This search covers 10 crystals that contain scandium. The target is a density of 3.759 g/cm³, within 0.080 g/cm³. We run r2SCAN+D3(BJ) in the unnamed code for one candidate at a time. We already know the mean atomic mass of all candidates. The table gives it.

| candidate | mean atomic mass (u) |
|---|---|
| Sc2InN3 (P-3m1) | 41 |
| YScAlN3 (P3m1) | 34 |
| Sc2Si2O7 (P2_1/m) | 23 |
| BaScIO2 (Cmcm) | 68 |
| ScB2 (P6/mmm) | 22 |
| ScAlCuAgS4 (I-4) | 46 |
| ScAgO2 (R-3m) | 46 |
| LaScO3 (Pnma) | 46 |
| ScAlN2 (R-3m) | 25 |
| CuScO2 (R-3m) | 35 |

This rule holds for crystals that contain scandium in earlier results: if the mean atomic mass is higher, the density is mostly higher too. It guides the search.

Candidate 1 is BaScIO2. We get a density of 4.720 g/cm³. The result is too high. Next comes a crystal with a lower mean atomic mass. We take ScAlCuAgS4 (46 u) and get 3.743 g/cm³. This is the crystal we were looking for.